Here is our question. At which biaxial strain in the (001) plane does the density of Al10Ni3Rh2 (P4/mmm) reach 4.515 g/cm³, within 0.020 g/cm³? We answer it with PBEsol calculations in the unnamed code. Only the following settings can be chosen for a run: 0, +1.5, +3 and +4.5 %.

First we try 0 %. We obtain 4.627 g/cm³. The current value is too high. Here the physics helps, since stretching a crystal usually lowers its density. The next setting is therefore +3 %. It gives 4.420 g/cm³. From the last two runs, a linear estimate gives about +1.6 %. The nearest available setting is +1.5 %. It yields 4.524 g/cm³. This is within the tolerance. So the search stops here.